The question for LaGa2Ni (Cmmm) is which pressure gives a density of 8.05 g/cm³ within 0.04 g/cm³. Runs with PET-OMAD-S in UPET 0.3.1 settle it. The available runs cover 0, 3, 6, 9 and 12 GPa and no other settings.

We start at 9 GPa and obtain 7.98 g/cm³. Setting 12 GPa is tried next and gives 8.18 g/cm³. The choice follows from the last result being too low, since pressure raises the density. The search ends without a match. Settings 9 GPa and 12 GPa are neighbours, and their results enclose 8.05 g/cm³, yet both fall outside the tolerance. Closest is 9 GPa at 7.98 g/cm³. Linear interpolation puts the target near 10.1 GPa.